Here we search 8 crystals with the Heusler structure for an elastic constant C44 of 136 GPa, allowing 5 GPa. The calculations use r2SCAN in the unnamed plane-wave code and treat one candidate at a time.

For reference, we list the mean nearest-neighbour distance of each candidate. These values come from earlier calculations.

```
candidate  mean nearest-neighbour distance (Å)
Li2TiAl                                 2.6725
Ac2ZnGe                                 3.3756
MnNi2Sn                                 2.6068
LiSc2Rh                                 2.8337
AlFeCo2                                 2.4501
ZrNbMo2                                 2.8329
TiZnNi2                                 2.5167
Al2CoNi                                 2.4769
```

Earlier results for crystals with the Heusler structure show that those with a larger mean nearest-neighbour distance mostly have a lower elastic constant C44. We use this to guide the choice of candidates. We begin with Li2TiAl, which gives 79 GPa. Since the value is too low, the next candidate should have a smaller mean nearest-neighbour distance. We take AlFeCo2, with 2.4501 Å, which gives 163 GPa. The last two results give a linear estimate. The target should lie at a mean nearest-neighbour distance of about 2.5216 Å. Among those left, TiZnNi2 is closest at 2.5167 Å. It yields 105 GPa. A linear estimate gives a mean nearest-neighbour distance of about 2.4811 Å. Among the remaining candidates, Al2CoNi comes closest at 2.4769 Å. It gives 145 GPa. So the search ends without a match. Taking the results so far together with the rule that guided the search, the crystal we want should have a mean nearest-neighbour distance between 2.4769 Å and 2.5167 Å, yet none of the candidates we have not tried falls in that range. The closest we came was Al2CoNi, at 145 GPa.